### Tuning the band gap of Al2AsP (R3m) by biaxial strain in the (0001) plane

This search determines the biaxial strain in the (0001) plane that brings the band gap of Al2AsP (R3m) to 1.17 eV, within 0.02 eV. Calculations use PBE and are performed in ABINIT 10.8.3. Runs are available only at the following settings: -3, -2, -1 and 0 %.

First run: setting 0 %, result 1.36 eV.

First run: boundary setting, value too high. Consequently only one direction is open. The next run, with -1 %, returns 1.27 eV.

Assuming a linear dependence between the last two runs gives -2.1 %. The closest setting available, -2 %, yields 1.16 eV.

The tolerance is met. No further runs are made.

The following table lists the runs above in the order in which they were made.

\begin{tabular}{lr}
\hline
strain (\%) & band gap (eV) \\
\hline
0 & 1.36 \\
-1 & 1.27 \\
-2 & 1.16 \\
\hline
\end{tabular}